# Screening point defects in crystals that contain nitrogen for their defect formation energy

This section describes a search among 16 point defects in crystals that contain nitrogen for a defect formation energy of 8.042 eV, allowing 0.400 eV. Candidates are calculated one at a time with PBE in Quantum ESPRESSO 7.5.

The table below lists the maximum shift of a host atom of each candidate, as known from earlier calculations.

```json
[
  {"candidate": "Ni3N", "crystal structure": "P6_322", "defect": "N interstitial, cell of 25 atoms", "max. shift of a host atom (Å)": 0.268},
  {"candidate": "Si4GeSnN8", "crystal structure": "Pm", "defect": "Sn-on-Si antisite (site 3 of 4), cell of 28 atoms", "max. shift of a host atom (Å)": 0.407},
  {"candidate": "YSc2AlN4", "crystal structure": "P2", "defect": "Al-on-Y antisite (site 2 of 2), cell of 32 atoms", "max. shift of a host atom (Å)": 0.647},
  {"candidate": "Ge2SiN4", "crystal structure": "P2_1/m", "defect": "Si-on-Ge antisite (site 2 of 2), cell of 28 atoms", "max. shift of a host atom (Å)": 0.092},
  {"candidate": "V3CN2", "crystal structure": "P-3m1", "defect": "V vacancy (next to 6 N), cell of 23 atoms", "max. shift of a host atom (Å)": 0.111},
  {"candidate": "Zr2TiN3", "crystal structure": "I4/mmm", "defect": "Zr vacancy, cell of 29 atoms", "max. shift of a host atom (Å)": 0.174},
  {"candidate": "Al2InN3", "crystal structure": "Cm", "defect": "N vacancy (site 5 of 6), cell of 35 atoms", "max. shift of a host atom (Å)": 0.273},
  {"candidate": "Zr3Ge3N8", "crystal structure": "R3", "defect": "N vacancy (next to 3 Ge), cell of 27 atoms", "max. shift of a host atom (Å)": 0.122},
  {"candidate": "Si5Ge7N16", "crystal structure": "P1", "defect": "Ge vacancy (site 6 of 7), cell of 27 atoms", "max. shift of a host atom (Å)": 0.808},
  {"candidate": "HfNbCN", "crystal structure": "R3m", "defect": "C-on-N antisite, cell of 28 atoms", "max. shift of a host atom (Å)": 0.048},
  {"candidate": "Si3N4", "crystal structure": "I-43d", "defect": "Si-on-N antisite, cell of 28 atoms", "max. shift of a host atom (Å)": 0.327},
  {"candidate": "ScInN2", "crystal structure": "Amm2", "defect": "Sc-on-In antisite (site 2 of 3), cell of 24 atoms", "max. shift of a host atom (Å)": 0.075},
  {"candidate": "Hf2TiCN2", "crystal structure": "P3m1", "defect": "Hf vacancy (next to 3 C and 3 N), cell of 23 atoms", "max. shift of a host atom (Å)": 0.110},
  {"candidate": "Nb2VCN2", "crystal structure": "I4/mmm", "defect": "N vacancy, cell of 29 atoms", "max. shift of a host atom (Å)": 0.287},
  {"candidate": "GaIn3N4", "crystal structure": "P3m1", "defect": "N vacancy (site 3 of 4), cell of 31 atoms", "max. shift of a host atom (Å)": 0.070},
  {"candidate": "Al5GaN6", "crystal structure": "Cm", "defect": "H interstitial, cell of 37 atoms", "max. shift of a host atom (Å)": 0.500}
]
```

For point defects in crystals that contain nitrogen, earlier results indicate that the defect formation energy is mostly higher where the maximum shift of a host atom is larger. The choice of candidates follows this trend.

We begin with the N vacancy in Zr3Ge3N8, whose defect formation energy comes out at 1.819 eV. This is too low, so the next candidate should have a larger maximum shift of a host atom. We take the H interstitial in Al5GaN6, with a maximum shift of a host atom of 0.500 Å, and obtain 3.233 eV. We are below the target, so a crystal with a larger maximum shift of a host atom comes next. For the Ge vacancy in Si5Ge7N16, with 0.808 Å, the value is 8.028 eV. This value lies within the tolerance of the target, so this crystal is the one we were looking for.